Which of 8 crystals that contain platinum reaches a transverse speed of sound of 1.583 km/s, within 0.060 km/s? To answer this, the transverse speed of sound is computed with r2SCAN in the unnamed code for one candidate at a time.

The table below lists the mean nearest-neighbour distance of each candidate, as known from earlier calculations.

<table>
<tr><th>candidate</th><th>mean nearest-neighbour distance (Å)</th></tr>
<tr><td>NbAl5Pt2 (I4/mmm)</td><td>2.5922</td></tr>
<tr><td>Al2Ni3Pt3 (Fmmm)</td><td>2.6048</td></tr>
<tr><td>Co3Ni2Pt (I4_1/amd)</td><td>2.4781</td></tr>
<tr><td>Ti2CrPt (Heusler)</td><td>2.6593</td></tr>
<tr><td>PtPb (NiAs type)</td><td>2.8045</td></tr>
<tr><td>Ta4NiPt (I422)</td><td>2.6216</td></tr>
<tr><td>NiPtSi2 (Pmn2_1)</td><td>2.3467</td></tr>
<tr><td>ZrPtRuSi2 (I-4m2)</td><td>2.4818</td></tr>
</table>

Earlier results for crystals that contain platinum indicate that a larger mean nearest-neighbour distance mostly goes with a lower transverse speed of sound, and the workflow uses this to choose among the candidates. Starting the search, NiPtSi2 is calculated first and gives 2.970 km/s. With the last result too high, Ti2CrPt is chosen next for its larger mean nearest-neighbour distance of 2.6593 Å. Its calculation gives 2.849 km/s. This is too high, so the next candidate should have a larger mean nearest-neighbour distance. The choice is PtPb, whose mean nearest-neighbour distance is 2.8045 Å, and it gives 1.514 km/s. With the results in hand, the search comes to an end without a crystal that fits. Both the guiding rule and the values so far indicate a mean nearest-neighbour distance between 2.6593 Å and 2.8045 Å for the wanted crystal, but the untried candidates all fall outside that range. The best approach to 1.583 km/s was PtPb's, at 1.514 km/s.